**Selecting from films with (11-20) faces a crystal of given surface energy**

There are 12 films with (11-20) faces to choose from, and the aim is a surface energy of 0.71 J/m², within 0.04 J/m². Each candidate's surface energy is computed separately at the r2SCAN level in the unnamed code.

The table below lists the mean nearest-neighbour distance of each candidate, taken from calculations carried out previously.

```
candidate           crystal structure    film  mean nearest-neighbour distance (Å)
Al3GaP2N2(11-20)                 P3m1   7.0 Å                                2.014
Zn5Te4Se(11-20)                   R3m   4.2 Å                                2.511
Ce2AsN(11-20)                    R-3m   7.5 Å                                2.432
Ga2CO(11-20)                      R3m   4.9 Å                                1.895
KHgAs(11-20)                 P6_3/mmc   4.5 Å                                2.749
GaAgBrN(11-20)                    R3m   6.6 Å                                2.120
HfWN2(11-20)                    P-6m2   4.4 Å                                2.091
AlBPN(11-20)                     P3m1  11.1 Å                                1.724
ScInS2(11-20)                P6_3/mmc   5.5 Å                                2.580
Al3As2P(11-20)                   P3m1   4.0 Å                                2.339
Ga3InSb2As2(11-20)               P3m1   4.3 Å                                2.477
ScZnGaO4(11-20)                   R3m   6.5 Å                                1.915
```

In earlier results for films with (11-20) faces, the mean nearest-neighbour distances and surface energies have mostly moved in opposite directions, a larger mean nearest-neighbour distance usually meaning a lower surface energy. The selection follows this pattern. The first candidate is KHgAs(11-20), whose surface energy comes out at 0.38 J/m². This is too low, so a crystal with a smaller mean nearest-neighbour distance is taken next: Zn5Te4Se(11-20), whose mean nearest-neighbour distance is 2.511 Å. It gives 0.25 J/m². That Zn5Te4Se(11-20) moves the result away from the target indicates that the mean nearest-neighbour distance is only a partial guide. The search is continued. As the result falls short of the target, the next candidate should have a smaller mean nearest-neighbour distance. Al3As2P(11-20), with 2.339 Å, yields 0.72 J/m². The result agrees with the target of 0.71 J/m² to within the tolerance, so this crystal is the one required.